The band gap of crystals of two elements: a search for a set value

We look for a band gap of 11.8 eV, within 0.4 eV, among 9 crystals of two elements. Each candidate is calculated separately. The method is RS-DDH, the program VASP 6.6.1. We did not relax the structures again. They had been relaxed with HSE06+D3 before. The mean atomic mass is already known for every candidate. The table lists it.

| candidate | structure | mean atomic mass (u) |
|---|---|---|
| Se2C | Pbcn | 56.7 |
| Sb2Se3 | Pnma | 96.1 |
| HgCl2 | Pnma | 90.5 |
| CO2 | Cmce | 14.7 |
| CO2 | Pbcn | 14.7 |
| GaSe | P-6m2 | 74.3 |
| Te2C | Pbcn | 89.1 |
| HgF | I4/mmm | 109.8 |
| CS2 | Pbcn | 25.4 |

Earlier results for crystals of two elements show a pattern. Those with a higher mean atomic mass mostly have a smaller band gap. We use this to choose the next candidate. The first candidate is Se2C. Its band gap comes out as 4.2 eV. The result is too low. A crystal with a lower mean atomic mass should help. We choose CO2 (Cmce), at 14.7 u, and get 11.6 eV. So this is the crystal we were looking for.